You wanted to know at which share of In replaced by Cd In2SbP (R3m) has a density of states near the Fermi level of 0.18 states/eV per atom, to within 0.01 states/eV per atom. I ran PBE in the unnamed plane-wave code at several settings to find out. For the setting itself, the options are limited to 0, 7.14, 12.5 and 25 %.

The run at 7.14 % came first, with 0.14 states/eV per atom. Too low, but with only one run I couldn't tell which way to move. A second run at 25 % gave 0.23 states/eV per atom. A linear estimate from the last two runs gives about 15.1 %. Running at 12.5 %, the nearest setting available, gave 0.18 states/eV per atom. This lands close enough to the target of 0.18 states/eV per atom, and the search ended after three runs.